Which strain along [001] under uniaxial stress gives ZrTiSn2O6 (Pmm2) a volume per atom of 15.12 Å³ within 0.01 Å³? Calculations with MACE-MPA-0 in MACE answer this. Calculations are available only at 0, +1, +2 and +3 %.

A first calculation at +3 % returns 15.30 Å³.

Because stretching a crystal usually gives it more volume, a value that is too high points to +1 % as the next setting. That run gives 15.11 Å³. That matches the target of 15.12 Å³ within the tolerance, and the search stops here.